Matching a target volume per atom within crystals that contain boron

Which of these 11 crystals that contain boron has a volume per atom of 17.6 Å³, within 0.8 Å³? I calculate the volume per atom one candidate at a time, with PBE in VASP.

The mean atomic mass of each candidate is already known:

| candidate | structure | mean atomic mass (u) |
|---|---|---|
| Zn2BF | P6/mmm | 40.1 |
| SiB5 | Pmmm | 13.7 |
| SrB | CsCl type | 49.2 |
| MgPd3B3 | Pm-3m | 53.7 |
| MgB2 | P-1 | 15.3 |
| BBi2 | Pnnm | 142.9 |
| RuB2N3 | P3m1 | 27.5 |
| SrB | P4/nmm | 49.2 |
| Al3B2P | Cmmm | 22.3 |
| Cs2B | P6_3/mmc | 92.2 |
| MgBPS4 | F-43m | 27.8 |

For crystals that contain boron, I know from earlier results that the volume per atom is mostly larger when the mean atomic mass is higher. I pick candidates accordingly.

First candidate: SrB (P4/nmm). Result: 21.3 Å³. That is above the target. Next is Zn2BF, with a lower mean atomic mass of 40.1 u. Result: 17.1 Å³. This crystal fits, which ends the search.